Crystals that contain scandium: selection by effective hole mass

Goal: among 10 crystals that contain scandium, find one with an effective hole mass of 0.806 mₑ, within 0.030 mₑ. Effective hole mass is calculated one candidate at a time with AM05 in SIESTA. Geometry came from a prior PBE relaxation.

Earlier calculations supply minimum direct gap for all candidates, listed below.

```
candidate	minimum direct gap (eV)
LaScAl2O6 (I-42m)	3.06
YSc2InN4 (Pmm2)	0.89
Sc3AlIn2N6 (P3m1)	1.61
Sc6InN7 (Immm)	0.43
Y2Sc3AlN6 (P3m1)	1.70
Sc3Al2BN6 (P3m1)	2.67
LaScTiSnO6 (F-43m)	2.49
LaScAl2O6 (R32)	3.82
Sc3AlGa2N6 (Cm)	2.45
ScAlInN3 (P3m1)	1.49
```

Earlier results on crystals that contain scandium show a trend: where minimum direct gap is larger, effective hole mass is mostly larger. Candidates are chosen with this in mind.

Starting point ScAlInN3, result 0.610 mₑ. Result too low. Next candidate Y2Sc3AlN6, minimum direct gap 1.70 eV, larger than before. Result 0.480 mₑ. Y2Sc3AlN6 goes the wrong way. Minimum direct gap alone does not decide the outcome. Result too low. Next candidate LaScTiSnO6, minimum direct gap 2.49 eV, larger than before. Result 0.891 mₑ. Straight-line estimate for minimum direct gap: 2.33 eV. Of the remaining crystals, Sc3AlGa2N6 (2.45 eV) comes closest. Result 0.810 mₑ. This crystal is the one the search was looking for.